At which strain along [010] under uniaxial stress does the density of TiNbSi2Ge2 (C2) reach 6.434 g/cm³, to within 0.006 g/cm³? Calculations with PBEsol in GPAW 26.7.0 are used to find out. Calculations can be run only at the following settings: -2.4, -1.6, -0.8 and 0 %.

The first run, at 0 %, gives 6.356 g/cm³. So far the result is too low. Given that stretching a crystal usually lowers its density, the setting on the side indicated is -0.8 %, and it yields 6.395 g/cm³. A straight line through the last two runs reaches the target at about -1.60 %. The nearest available setting is -1.6 %, which gives 6.435 g/cm³. That is close enough to the target to count, and the search ends here.

Taken together, the runs form the table below, arranged in the order in which they were made.

| strain (%) | density (g/cm³) |
|---|---|
| 0 | 6.356 |
| -0.8 | 6.395 |
| -1.6 | 6.435 |